Among 11 crystals of space group P-3m1, we look for one with a longitudinal speed of sound of 7.00 km/s, to within 0.20 km/s. Each candidate is calculated in turn, with PBEsol in Quantum ESPRESSO. We start from known values. Earlier calculations give the following mean nearest-neighbour distances:

| candidate | mean nearest-neighbour distance (Å) |
|---|---|
| BaCd2As2 | 2.840 |
| Ca3Tl2Cd | 3.268 |
| CaAl2Si2 | 2.599 |
| Mg3P2 | 2.579 |
| SrCa2N2 | 2.460 |
| Y3Cu2Au | 2.942 |
| SrCa2As2 | 2.967 |
| Ba3Zn2Cd | 3.480 |
| WMoC2 | 2.193 |
| SrCa2P2 | 2.893 |
| Zr2HfN3 | 2.252 |

Earlier results for crystals of space group P-3m1 show that those with a larger mean nearest-neighbour distance mostly have a lower longitudinal speed of sound. We use this to guide the choice.

First up is Ba3Zn2Cd, with a longitudinal speed of sound of 2.91 km/s.

That is too low, so next we take a crystal with a smaller mean nearest-neighbour distance: SrCa2N2, whose mean nearest-neighbour distance is 2.460 Å. It gives 5.52 km/s.

Below the target, so we choose WMoC2, whose mean nearest-neighbour distance of 2.193 Å is smaller, and obtain 7.61 km/s.

By a linear estimate, the target should sit at a mean nearest-neighbour distance near 2.271 Å. So we try Zr2HfN3, whose mean nearest-neighbour distance of 2.252 Å is closest, and obtain 7.20 km/s.

Close enough to 7.00 km/s. This crystal is the one we were after.